The strain along [0001] under uniaxial stress at which SiC (wurtzite) attains a chosen volume per atom

The aim here is to find the strain along [0001] under uniaxial stress at which SiC (wurtzite) has a volume per atom of 10.44 Å³ to within 0.01 Å³. We address this with MACE-MPA-0+D3(BJ) in MACE. Runs are available at -1, -0.5, 0, +0.5 and +1 % and at no other settings.

The first run, at 0 %, gives 10.40 Å³. The value so far is too low. Since stretching a crystal usually gives it more volume, the next run moved to +1 %, which gave 10.49 Å³. Following a straight line through the two most recent runs, we expect the target around +0.44 %. At +0.5 %, the nearest available setting, we obtain 10.45 Å³. This meets the target of 10.44 Å³ within the tolerance, which concludes the search.